Pressure as a control on the mean nearest-neighbour distance of FeCoNi6B4 (Amm2)

Using PBEsol in VASP, the pressure is varied until the mean nearest-neighbour distance of FeCoNi6B4 (Amm2) lies within 0.002 Å of 2.081 Å. Only the settings 0, 4, 8 and 12 GPa were available for the runs.

At 0 GPa, the first run yields 2.101 Å. It is known that pressure usually brings the atoms closer together. With the current value too high, this points to 8 GPa, and the result there is 2.084 Å. Further along in the same direction, the run at 12 GPa gives 2.076 Å. Since the target of 2.081 Å falls between the results for 8 GPa and 12 GPa, and no setting lies between these two, no run can meet the tolerance. Setting 8 GPa gives the closest value, 2.084 Å. Interpolating linearly, the target would be reached at about 9.5 GPa.